For Ge (diamond), the question is which biaxial strain in the (111) plane yields a density of 5.291 g/cm³, within 0.010 g/cm³. The answer is sought through r2SCAN calculations performed with GPAW. The runs were restricted to -0.75, 0, +0.75 and +1.5 %, and no other settings can be evaluated.

The run at 0 % returns 5.259 g/cm³. At this stage the result is too low. It is known that stretching a crystal usually lowers its density. The search therefore moves to −0.75 %, where the value is 5.325 g/cm³. Although the target of 5.291 g/cm³ lies between the results for the neighbouring settings −0.75 % and 0 %, neither is within the tolerance. The closest result belongs to 0 %, namely 5.259 g/cm³. By linear interpolation, the target would be reached at approximately −0.36 %.